Searching crystals of three elements for a target maximum zone-centre phonon frequency without LO shift

Among 10 crystals of three elements, one with a maximum zone-centre phonon frequency without LO shift of 237.6 cm⁻¹ (tolerance 20.0 cm⁻¹) is wanted. Candidates are calculated singly with MS2 in GPAW.

For all candidates, the mean atomic mass is known in advance:

| candidate | structure | mean atomic mass (u) |
|---|---|---|
| Ga2CS | R3m | 45.9 |
| CsLi3S2 | P-3m1 | 36.3 |
| LiAgO | half-Heusler | 43.6 |
| ZrNiSn | half-Heusler | 89.5 |
| HfNiSn | half-Heusler | 118.6 |
| InAlSb2 | P-4m2 | 96.3 |
| MgZnSe2 | P3m1 | 61.9 |
| LiGaC | P6_3/mmc | 29.6 |
| Al2AsP | P-4m2 | 40.0 |
| GaAlP2 | P3m1 | 39.7 |

The choice of candidate follows a trend seen in earlier results for crystals of three elements: a higher mean atomic mass mostly comes with a lower maximum zone-centre phonon frequency without LO shift. The first candidate is InAlSb2, with a maximum zone-centre phonon frequency without LO shift of 320.1 cm⁻¹. Above the target, so the search turns to a higher mean atomic mass. HfNiSn, at 118.6 u, yields 235.7 cm⁻¹. With this result, the sought crystal is found and the search is complete.